At which biaxial strain in the (100) plane does the in-plane stress of Al3Ga4As7 (Cm) reach 3.375 GPa, within 0.300 GPa? We answer this with MACE-MPA-0 calculations in MACE. The choice of settings is limited to -2.4, -1.2, +1.2 and +2.4 %.

The first run, at -2.4 %, gives -3.773 GPa. It is known that more stretching needs more tensile stress. The value so far is too low, so the next run uses +1.2 %, with a result of 1.685 GPa.

The linear estimate from the last two runs is about +2.3 %. We use the closest setting, +2.4 %, and get 3.191 GPa. This meets the target of 3.375 GPa within the tolerance, and the search stops.

Below, the runs described above are listed in the order they were made.

| strain (%) | in-plane stress (GPa) |
|---|---|
| -2.4 | -3.773 |
| 1.2 | 1.685 |
| 2.4 | 3.191 |